# Locating the biaxial strain in the (001) plane at which W3SeS5 (Cm) attains a target band gap

This search seeks the biaxial strain in the (001) plane for which W3SeS5 (Cm) has a band gap of 0.834 eV, with a tolerance of 0.008 eV. Each run is a PBE+D3(BJ) calculation performed in the unnamed plane-wave code. Within this study, a crystal can be evaluated at 0, +1, +2 and +3 % only.

The search begins at 0 %, where the result is 0.858 eV. The initial calculation was made at an extreme setting and produced a value above the target. This leaves only settings on one side, and the search proceeds to +1 %, for which the result is 0.839 eV. With 0.839 eV at +1 %, the target of 0.834 eV is met. The search required two runs.